For AlAs (wurtzite), the biaxial strain in the (0001) plane is varied until the volume per atom equals 24.648 Å³ within 0.060 Å³. All runs use PBE in VASP 6.6.1. No settings other than 0, +1, +2 and +3 % are available for runs.

The first run is made at 0 %. Result: 23.540 Å³. So far the result is too low. It is known that stretching a crystal usually gives it more volume. The next setting was therefore +2 %, which gave 24.276 Å³. The last two runs, joined by a straight line, point to about +3.0 %. At +3 %, the nearest available, 24.655 Å³ is obtained. The target is reached within the tolerance, and the search is stopped.

All runs described above are listed below in the order in which they were made.

| strain (%) | volume per atom (Å³) |
|---|---|
| 0 | 23.540 |
| 2 | 24.276 |
| 3 | 24.655 |